For NbN (WC type), we seek the biaxial strain in the (0001) plane at which the volume per atom comes to 10.79 Å³ within 0.02 Å³, using PBE calculations in CP2K. Calculations are available only at -2.4, -1.6, -0.8 and 0 %, so the answer must be chosen from these settings.

A first calculation at 0 % yields 11.07 Å³.
It is known that stretching a crystal usually gives it more volume. The present value is too high, so the search moves to -0.8 % and obtains 10.93 Å³.
A linear estimate places the target at about -1.60 %. At -1.6 %, the nearest available setting, the result is 10.78 Å³.
The target of 10.79 Å³ is thereby reached within the tolerance, after three runs in total.